### Screening crystals that contain hafnium by band gap

We want a crystal among 10 crystals that contain hafnium whose band gap is 1.83 eV to within 0.10 eV. Each candidate is calculated separately with PBEsol in SIESTA 5.4.2. The geometries come from a prior relaxation with r2SCAN.

The table lists the known mean atomic mass of every candidate.

| candidate | structure | mean atomic mass (u) |
|---|---|---|
| HfWN2 | P-6 | 98 |
| BaSrHfTiO6 | F-43m | 55 |
| NaLiHf4Bi2O12 | Pm | 68 |
| Hf3Cu | Cu3Au type | 150 |
| HfTi3O8 | Immm | 38 |
| Hf5TiC2N4 | C2/m | 85 |
| Hf3WSi8 | Amm2 | 79 |
| ZrHfTiN3 | P3m1 | 60 |
| Sr3Hf2TiO9 | P4/mmm | 54 |
| HfSnO4 | P2_1/c | 60 |

The choice follows a trend from earlier results for crystals that contain hafnium: where the mean atomic mass is higher, the band gap is mostly smaller.

The first calculation, for Hf3WSi8, gives a band gap of 0.00 eV. This is too low, so the next candidate has a lower mean atomic mass: HfTi3O8, at 38 u. It gives 1.91 eV. This crystal is the one that was looked for, so the search ends after two runs.